**Picking a crystal by its density from crystals with the cubic perovskite structure that contain oxygen**

Task: among 11 crystals with the cubic perovskite structure that contain oxygen, find one with a density of 5.540 g/cm³ ± 0.100 g/cm³. Each candidate is calculated separately with PBEsol in SIESTA 5.4.2.

The mean atomic mass of each candidate is already known:

<table>
<tr><th>candidate</th><th>mean atomic mass (u)</th></tr>
<tr><td>SrTaO3</td><td>63</td></tr>
<tr><td>LiNbO3</td><td>30</td></tr>
<tr><td>AlInO3</td><td>38</td></tr>
<tr><td>TaPbO3</td><td>87</td></tr>
<tr><td>KWO3</td><td>54</td></tr>
<tr><td>SrMoO3</td><td>46</td></tr>
<tr><td>PbZrO3</td><td>69</td></tr>
<tr><td>BaPbO3</td><td>79</td></tr>
<tr><td>SrSnO3</td><td>51</td></tr>
<tr><td>BaNbO3</td><td>56</td></tr>
<tr><td>NaNbO3</td><td>33</td></tr>
</table>

In earlier results for crystals with the cubic perovskite structure that contain oxygen, mean atomic masses and densities mostly rise together: a higher mean atomic mass, a higher density. The selection follows this trend.

We start with KWO3 and obtain 7.460 g/cm³. Above the target. Next is NaNbO3, whose mean atomic mass is lower at 33 u, with a result of 4.408 g/cm³. A straight line through the last two results puts the target at a mean atomic mass of about 41 u. Nearest among the rest is AlInO3 (38 u), which gives 6.273 g/cm³. The search for the target of 5.540 g/cm³ ends without a result. Based on the results and the guiding rule, the mean atomic mass should be between 33 u and 38 u. None of the untried candidates has a value there. The best result was 6.273 g/cm³, for AlInO3.